Our aim was to find a candidate among 14 crystals of space group R3m with a maximum zone-centre phonon frequency without LO shift within 20 cm⁻¹ of 291 cm⁻¹. The calculations were done one crystal at a time in UPET 0.3.1 with PET-MAD-S 1.6.

We start from the bulk moduli of the candidates, which were calculated before:

| candidate | bulk modulus (GPa) |
|---|---|
| GeSnTeSe | 27.10 |
| Si2Ge7Sn | 63.06 |
| Zn3Cd2SeS4 | 64.28 |
| Y2ScAlN4 | 174.82 |
| Si4GeSn3 | 60.31 |
| BaHfBiP | 56.40 |
| TiWGeC | 146.08 |
| VWPC | 244.35 |
| Zr4HfCN4 | 207.98 |
| ZnGeAsP | 65.13 |
| CdZnS2 | 64.83 |
| Na2Hf3Cl8 | 35.50 |
| B4P3N | 193.23 |
| CdCu4S5 | 81.40 |

To pick candidates, we used a trend from earlier results for crystals of space group R3m. There, a higher bulk modulus mostly comes with a higher maximum zone-centre phonon frequency without LO shift. We started with Si2Ge7Sn, which gives 453 cm⁻¹. This is too high, so next we tried a crystal with a lower bulk modulus: GeSnTeSe, whose bulk modulus is 27.10 GPa. It gives 177 cm⁻¹. From a straight line through the last two results, the target lies at a bulk modulus of about 41.95 GPa. The nearest candidate left is Na2Hf3Cl8, with 35.50 GPa, giving 288 cm⁻¹. This crystal fits the target of 291 cm⁻¹, and the search ends after three runs.